**The minimum direct gap of crystals of four elements and a search for a set value**

Among 11 crystals of four elements, we search for a minimum direct gap of 1.055 eV, with a tolerance of 0.200 eV. The minimum direct gap is calculated for one candidate after another, with HSE06 in VASP.

We already know the mean atomic mass for all candidates. The table shows these values.

| candidate | mean atomic mass (u) |
|---|---|
| SnPb4TeSe4 (R3m) | 139.1 |
| AlGaAg2Se4 (I-4) | 78.5 |
| Zn4CdSe3S2 (I-4m2) | 67.5 |
| AlGa4P4N (R3m) | 44.4 |
| Al2Ga4Sb3P3 (P3m1) | 65.9 |
| AlBPN (P3m1) | 20.7 |
| GaInAsP (Pmm2) | 72.6 |
| Zr2SiGeO8 (I-4m2) | 34.3 |
| Ba2TiSnO6 (P4mm) | 53.7 |
| AlGaAu2Se4 (I-4) | 100.8 |
| Ga2CuAgO4 (P-6m2) | 46.9 |

Earlier results for crystals of four elements show a trend. Those with a higher mean atomic mass mostly have a smaller minimum direct gap. I used this to choose the next candidate. The first candidate is AlBPN. Its minimum direct gap comes out as 2.243 eV. Since the result is too high, we look for a higher mean atomic mass. Zr2SiGeO8 has 34.3 u. Its result is 6.793 eV. With Zr2SiGeO8, we got further from the target. This does not fit the rule of thumb. The mean atomic mass is only part of the story. The search continues. Since the result is too high, we look for a higher mean atomic mass. SnPb4TeSe4 has 139.1 u. Its result is 0.659 eV. This is too low. So we pick a crystal with a lower mean atomic mass: AlGaAu2Se4, with 100.8 u. It gives 0.762 eV. The result is below the target. The next candidate should have a lower mean atomic mass. We choose GaInAsP, at 72.6 u. It gives 1.129 eV. That matches the target of 1.055 eV within the tolerance. The search ends with this crystal.